The aim is to establish, by SevenNet-0 calculations in SevenNet, the share of Zr replaced by Hf at which the mean nearest-neighbour distance of ZrO2 (P2_1/c) equals 2.089 Å to within 0.001 Å. Runs are limited to 0, 25, 50, 75 and 100 %, and no intermediate settings are available.

Starting at 100 %, the value obtained is 2.085 Å. Starting from an extreme setting produced a value that is too low, so every remaining candidate lies on the opposite side. Running 50 % next yields 2.095 Å. Drawing a straight line through the two most recent results puts the target near 80 %. At 75 %, the closest available setting, the result is 2.089 Å. That lies within tolerance, and no further runs are needed.